We determine the share of Se replaced by S for which the band gap of HfSe2 (CdI2 type) comes to 1.650 eV, within 0.040 eV, by a sequence of calculations with HSE06 in the unnamed code. Structural relaxation preceded the calculations and was carried out with PBE+D3(BJ). At settings other than 0, 16.7, 50, 83.3 and 100 %, no runs could be done.

A first run is made at 50 %. It gives 1.272 eV. This value is too low. Since a single run does not indicate in which direction to proceed, a second run is made at 100 %. It gives 1.668 eV. The deviation from the target is now within the tolerance, and the search is concluded.